To find out which biaxial strain in the (0001) plane brought the band gap of W2Mo2Se5S3 (P3m1) to 0.74 eV (within 0.01 eV), I did a series of calculations in SIESTA 5.4.2 with optB88-vdW. The geometries came from an earlier relaxation with PBE+D3(BJ). Only the settings -1.5, -0.75, 0, +0.75 and +1.5 % were available for runs, so I could not check anything in between.

The starting point was 0 %, and the run there gave 0.69 eV. The result fell short of the target, and I did not yet know which way to go, so I ran −1.5 % next to find out. It gave 0.74 eV. That was within the tolerance of the target, so the search stopped there.